# Matching a chosen effective electron mass within crystals that contain zinc

This search goes through 13 crystals that contain zinc one at a time, calculating the effective electron mass with WC in FLEUR, until one reaches 0.280 mₑ within 0.010 mₑ. Before these calculations, all structures were relaxed with PBEsol. From earlier work, the band gap of each candidate is as follows.

| candidate | structure | band gap (eV) |
|---|---|---|
| ZnBeS2 | P-4m2 | 2.932 |
| CaZn2As2 | P-3m1 | 0.420 |
| ZnTe | zinc blende | 1.202 |
| K2MgZnF6 | Fm-3m | 5.636 |
| Mg3ZnO4 | Pm-3m | 2.241 |
| Zn2Cd2SeS3 | P3m1 | 0.680 |
| MgZnSe2 | P-4m2 | 1.713 |
| CaZnSe2 | P3m1 | 1.259 |
| ZnIn4CdO8 | F-43m | 1.064 |
| MgZnO2 | R3m | 1.619 |
| ZnSe | zinc blende | 1.207 |
| ZnS | zinc blende | 2.052 |
| ZnAl2SnN4 | Pm | 0.782 |

Among crystals that contain zinc, a larger band gap has mostly gone with a larger effective electron mass in earlier results. The search uses this as a guide.

We begin with CaZnSe2. Its effective electron mass is calculated as 0.136 mₑ. Below target, hence a candidate with a larger band gap: ZnBeS2, with 2.932 eV, giving 0.406 mₑ. By a linear estimate the target sits at a band gap of about 2.151 eV, so the next candidate is Mg3ZnO4, with 2.241 eV, the nearest of those left. Result: 0.277 mₑ. This is the crystal we were looking for, so the search stops here.